At which biaxial strain in the (10-10) plane does the strain normal to the plane of HfWN2 (P-6) come to 1.286 %, give or take 0.100 %? We answer this with PBEsol runs in VASP 6.6.1. The available settings are limited to -1.6, -0.8, +0.8 and +1.6 %, and the answer must be sought among these.

At +0.8 % the first run comes out at -0.589 %. The value so far is too low. Since a crystal that is stretched in a plane usually gets thinner across it, the next run uses -1.6 %, which gives 1.259 %. That matches 1.286 % within the tolerance. Search finished.